# Finding the biaxial strain in the (10-10) plane at which CsAu3O2 (P-3m1) reaches a target maximum zone-centre phonon frequency without LO shift

The task is to tune the biaxial strain in the (10-10) plane for CsAu3O2 (P-3m1) until its maximum zone-centre phonon frequency without LO shift is 529.77 cm⁻¹, give or take 0.50 cm⁻¹. Each run is a PBE calculation in VASP 6.6.1. Runs are possible only at -2.25, -1.5, -0.75 and 0 %.

Starting at 0 % gives 527.52 cm⁻¹.
As the first run was made at an end of the range and fell short, there is just one direction left to explore. Trying -0.75 % gives 530.03 cm⁻¹.
This meets the target of 529.77 cm⁻¹. The search took two runs.